## Dependence of the in-plane stress of SnSeS (P3m1) on the biaxial strain in the (0001) plane

At what biaxial strain in the (0001) plane does the in-plane stress of SnSeS (P3m1) come to 1.965 GPa, within 0.200 GPa? To find out, calculations were run with PBE+D3(BJ) in VASP 6.6.1. Calculations are available only at the settings -1.6, -0.8, +0.8 and +1.6 %.

The initial run is made at -1.6 % and gives -2.281 GPa. It is established that more stretching needs more tensile stress. Since the value so far is too low, the search moved to -0.8 %, where the calculation gave -1.103 GPa. The last two results, joined by a straight line, point to about +1.28 %. Since the nearest available setting is +1.6 %, the next run is made there. It gives 1.964 GPa. That result is within the tolerance, and the search is complete after three runs.

The complete sequence of runs is shown in the table that follows, from first to last.

| strain (%) | in-plane stress (GPa) |
|---|---|
| -1.6 | -2.281 |
| -0.8 | -1.103 |
| 1.6 | 1.964 |